The aim here is to find, among 9 crystals that contain sulfur, one with a minimum direct gap of 1.0 eV to within 0.1 eV. Each candidate is calculated in turn using revPBE+D3 in GPAW 26.7.0.

For reference, the following table lists the mean nearest-neighbour distance of each candidate, taken from earlier calculations.

```
candidate,structure,mean nearest-neighbour distance (Å)
Zn4SeS3,P3m1,2.33
GaSBr,Pmmn,2.48
ZnS,wurtzite,2.32
Cd2TeS,P3m1,2.60
Zn2SeS,P3m1,2.35
Cd4SeS3,P3m1,2.54
Ga2SeS,P6_3mc,2.42
In2S3,R-3c,2.56
AgBiS2,R-3m,2.80
```

Looking at earlier results for crystals that contain sulfur, a larger mean nearest-neighbour distance usually comes with a smaller minimum direct gap. The search makes use of this.

1. Our first calculation, for GaSBr, yields 1.5 eV.
2. With the result above the target, we try Cd2TeS, whose mean nearest-neighbour distance of 2.60 Å is larger. Its result is 0.2 eV.
3. A linear estimate through the two most recent results gives a mean nearest-neighbour distance of about 2.53 Å. Of the candidates still available, Cd4SeS3 lies nearest at 2.54 Å, and its result is 1.0 eV.

That settles it: this is the crystal the search set out to find.